Which share of S replaced by Se gives BaS (rock salt) the wanted mean nearest-neighbour distance

Here is how I found the share of S replaced by Se at which BaS (rock salt) has a mean nearest-neighbour distance of 3.3390 Å, to within 0.0060 Å. All runs were done with PBE in SIESTA. Runs are possible only at 0, 25, 50, 75 and 100 %, so that is the set of settings to choose from.

At 0 %, the first calculation came out at 3.2266 Å. With the first run at the very end of the range and its value too low, there was just one direction left to go. 25 % came next and gave 3.2567 Å. From a linear estimate based on the last two runs, the target should lie near 93 %, so I went to the nearest available setting, 100 %, and got 3.3409 Å. This run, at 100 %, gave 3.3409 Å, which is close enough to 3.3390 Å, and so three runs were enough.

For reference, the table below lists every run from above in the order it was done.

\begin{tabular}{lr}
\hline
share replaced (\%) & mean nearest-neighbour distance (Å) \\
\hline
0 & 3.2266 \\
25 & 3.2567 \\
100 & 3.3409 \\
\hline
\end{tabular}